Searching crystals that contain platinum for a chosen density of states near the Fermi level

To find which of 10 crystals that contain platinum reached a density of states near the Fermi level of 0.549 states/eV per atom, within 0.020 states/eV per atom, candidates were calculated singly with TPSS in Quantum ESPRESSO. The structures used here had first been relaxed with PBEsol. The mean atomic mass was already known for every candidate, as the table below lists.

```
candidate           mean atomic mass (u)
Fe5Ni2Pt3 (P4/mmm)                    98
FePt (P4/mmm)                        125
Fe3PtB2 (Fmm2)                        64
Cu4AgPt (Pm)                          93
Ni2PtIrSi4 (Pm)                       77
CoNiCuPt (Pmmm)                       94
Ni2Pt (P-3m1)                        104
Co2NiPtSi4 (Pm)                       60
FeCoNiPt (Pmmm)                       92
PtS (NiAs type)                      114
```

For crystals that contain platinum, earlier results suggested that a higher mean atomic mass usually meant a higher density of states near the Fermi level, so the search followed that lead.

1. Ni2PtIrSi4 was calculated first. Its density of states near the Fermi level came to 0.236 states/eV per atom.
2. The result fell short, so a crystal with a higher mean atomic mass came next. CoNiCuPt, at 94 u, gave 0.898 states/eV per atom.
3. A straight line through the last two results put the target at a mean atomic mass of about 85 u. Of the remaining candidates, FeCoNiPt came nearest, with 92 u, and it gave 0.565 states/eV per atom.

This was the crystal in question, since its value lay within the tolerance of the target.